### Net spin moment per atom among films with (010) faces that contain boron

To find which of 11 films with (010) faces that contain boron came to a net spin moment per atom of 0.80 μB, within 0.04 μB, candidates were calculated singly in VASP 6.6.1 with PBEsol.

The following table lists the density of states near the Fermi level of every candidate, as obtained in earlier calculations.

```
candidate        crystal structure                    film  DOS within 0.2 eV of the Fermi level (states/eV per atom)
FeNiB2(010)                 P2_1/m                   9.0 Å                                                      0.532
FeCoB(010)                    Ima2                  10.0 Å                                                      0.859
MnFeCo2B4(010)                   –  8 Å, Mn at the surface                                                      0.693
Fe2Ni3PdB3(010)                  –  8 Å, Pd at the surface                                                      0.699
FeNiB(010)                       –  8 Å, Fe at the surface                                                      0.811
MnFe2Ni3B3(010)                  –  8 Å, Mn at the surface                                                      0.683
FeNi3B4(010)                  Amm2                   7.1 Å                                                      0.440
Fe3B10P2(010)                    –   8 Å, P at the surface                                                      0.386
Mn2GaB(010)                 Pmn2_1                  12.9 Å                                                      0.632
Ga2Fe3B10(010)                   –  8 Å, Ga at the surface                                                      0.257
FeB4(010)                     Pnnm                   7.9 Å                                                      0.324
```

The choice of candidates followed earlier results for films with (010) faces that contain boron, in which a higher density of states near the Fermi level mostly came with a larger net spin moment per atom.

For the first candidate, FeNiB2(010), the result was 0.09 μB. To raise the value, FeCoB(010) was calculated next, its density of states near the Fermi level being 0.859 states/eV per atom and thus higher. The result was 1.01 μB. Taking a linear estimate through the two latest results, the target corresponded to a density of states near the Fermi level of about 0.784 states/eV per atom. FeNiB(010) came nearest with 0.811 states/eV per atom and gave 0.80 μB. This was the crystal sought, and the search ended after three runs.